The target is an effective hole mass of 0.4 mₑ, within 0.1 mₑ. The candidates are 9 crystals that contain bromine. Each run uses PBEsol in Quantum ESPRESSO on one candidate.

The table shows the band gap for each candidate. These values were obtained in earlier calculations.

```
candidate,structure,band gap (eV)
NaCaBr3,cubic perovskite,3.1
NaIBr2O2,Cmcm,2.0
RbBr,CsCl type,4.1
TlBr,CsCl type,1.6
KTlBr2,P-3m1,3.1
CsRbPb2Br6,P4/mmm,1.4
TlPbBr3,cubic perovskite,1.4
RbAgBr2,P-3m1,2.1
Na2BrCl,P4/mmm,4.4
```

Within crystals that contain bromine, the effective hole mass is mostly larger where the band gap is larger. This rule from earlier results directs the search.

1. Candidate 1 is TlPbBr3, with an effective hole mass of 0.1 mₑ.
2. The value is below the target. The next candidate should have a larger band gap. NaIBr2O2 has 2.0 eV, and it gives 1.9 mₑ.
3. The target is lower than this. A smaller band gap is needed. TlBr, with 1.6 eV, yields 0.3 mₑ.

This value is close enough to the target. No further crystal is checked.